## The density across crystals of space group F-43m and the crystal closest to a target

Target: a density of 2.644 g/cm³, with a tolerance of 0.200 g/cm³, from a pool of 12 crystals of space group F-43m. We calculate candidates one by one with PBE in VASP 6.6.1.

This table gives the known mean atomic mass for every candidate.

```json
[
  {"candidate": "AlBiO4", "mean atomic mass (u)": 49.99},
  {"candidate": "ScAl4N", "mean atomic mass (u)": 27.82},
  {"candidate": "YTl4P", "mean atomic mass (u)": 156.23},
  {"candidate": "TiMoS4", "mean atomic mass (u)": 45.34},
  {"candidate": "NbSnTe4", "mean atomic mass (u)": 120.34},
  {"candidate": "AuSbAs4", "mean atomic mass (u)": 103.07},
  {"candidate": "KBaLaWO6", "mean atomic mass (u)": 59.52},
  {"candidate": "Ga2N", "mean atomic mass (u)": 51.15},
  {"candidate": "NaTmI4", "mean atomic mass (u)": 116.59},
  {"candidate": "Ge", "mean atomic mass (u)": 72.63},
  {"candidate": "ZnSn4N", "mean atomic mass (u)": 92.37},
  {"candidate": "Si2C", "mean atomic mass (u)": 22.73}
]
```

We can use what is known for crystals of space group F-43m. In earlier results, those with a higher mean atomic mass mostly had a higher density, so that is how we pick.

1. The first calculation, for NbSnTe4, gives a density of 7.026 g/cm³.
2. Since that is too high, we choose ScAl4N, with a lower mean atomic mass of 27.82 u, and obtain 2.719 g/cm³.

So this crystal is the one we were looking for.